Which of 9 films with (100) faces has an ionisation energy of 5.754 eV, within 0.100 eV? The ionisation energy is calculated for one candidate at a time with revPBE in GPAW. Before these calculations, all crystal structures had been relaxed with PBEsol. The candidates and their band gaps from earlier calculations are listed in the table.

```
candidate	crystal structure	film	band gap (eV)
BaSrTiO4(100)	I4mm	9.8 Å	1.8
Li3Al2GaO6(100)	C2/m	13.0 Å	2.5
SiO2(100)	rutile	14.7 Å	4.7
Si3GeSn2(100)	Imm2	8.2 Å, H-capped	1.0
Ga2O3(100)	C2/m	6.0 Å	2.3
ZrTiO4(100)	C2/m	12.1 Å	3.0
GaIn2AsP2(100)	Imm2	8.2 Å	1.2
TiO2(100)	P4_2/mnm	4.6 Å	3.2
AlGaS3(100)	C2/m	7.6 Å	0.9
```

Earlier results on films with (100) faces give a trend. Where the band gap is larger, the ionisation energy is mostly higher. The choice of candidate follows it. The first calculation, for ZrTiO4(100), gives 7.243 eV. That is too high. The next candidate has a smaller band gap. It is BaSrTiO4(100), at 1.8 eV, and it gives 3.556 eV. Joining the last two results with a straight line gives a target band gap of about 2.5 eV. Next is Li3Al2GaO6(100), the closest left at 2.5 eV. It gives 4.838 eV. After three runs, the search stops here. The wanted crystal should have a band gap from 2.5 eV to 3.0 eV. This follows from the results so far and the search rule. No remaining candidate lies in that window. The closest result was for Li3Al2GaO6(100), with 4.838 eV.